### Matching a set volume per atom for CdCu3O4 (Pm) by varying the pressure

The volume per atom of CdCu3O4 (Pm) is calculated at several values of pressure with PBEsol in the unnamed code, until it reaches 9.90 Å³ to within 0.10 Å³. Calculations are available only at 0, 5, 10 and 15 GPa.

The initial calculation, at 0 GPa, returns 11.79 Å³.

At this stage the result is too high. It is known that pressure lowers the volume per atom, so the search moved to 5 GPa, which gave 11.36 Å³.

Still short of the target, though in the right direction. Going further, to 10 GPa, gives 10.97 Å³.

Continuing in the same direction, the next run at 15 GPa gives 9.87 Å³.

This lies within the tolerance, so the search ends here.

By interpolation, a value of exactly 9.90 Å³ corresponds to about 14.86 GPa.